Target: a Young's modulus of 282 GPa, within 10 GPa, among 9 crystals that contain nitrogen. Candidates are computed in turn with GFN1-xTB in tblite. Earlier calculations already provide the volumes per atom of the candidates, shown here:

```
candidate,structure,volume per atom (Å³)
B8P3N5,Cm,8.1
B6PN5,P-62m,9.9
B3SbAs2N2,P3m1,12.1
Si2CN4,P2_1/m,9.4
Ti5CN4,C2/m,9.3
HfSi4PbN8,P1,12.1
HfSi5N8,Pm,12.0
B4As3N,P-43m,11.3
AlGa5As5N,Pm,21.5
```

Since a larger volume per atom has mostly meant a lower Young's modulus for crystals that contain nitrogen in earlier results, the next candidate is picked by its volume per atom.

B3SbAs2N2 comes first. Its Young's modulus is 99 GPa. Since the result falls short of the target, the next candidate is chosen with a smaller volume per atom. This is B8P3N5, with a volume per atom of 8.1 Å³, and its calculation yields 498 GPa. A straight line through the last two results puts the target at a volume per atom of about 10.3 Å³. Of those left, B6PN5 comes nearest (9.9 Å³) and gives 177 GPa. The linear estimate from the last two results is a volume per atom of about 9.3 Å³. The closest remaining candidate is Ti5CN4, at 9.3 Å³: 284 GPa. This crystal fits the target, so the search stops here.